## Finding the pressure that gives Li2HfF6 (P-31m) a chosen lattice parameter c

The task is to find the pressure that brings the lattice parameter c of Li2HfF6 (P-31m) to 4.6074 Å, within 0.0090 Å. Each run is an HSE06 calculation in VASP 6.6.1. Only the settings 0, 3, 6 and 9 GPa are open to us.

We begin at 0 GPa. The result is 4.6297 Å. So far the value is too high. We know that pressure usually shortens the lattice parameters. The search therefore moves to 6 GPa. The result is 4.5456 Å. A straight line through the last two runs reaches the target at about 1.6 GPa. The nearest available setting is 3 GPa. It gives 4.5838 Å. 0 GPa and 3 GPa are neighbouring settings. The target of 4.6074 Å lies between their results. Neither result is within the tolerance. The closest run is 0 GPa, at 4.6297 Å. A straight line between the two results reaches the target at about 1.5 GPa.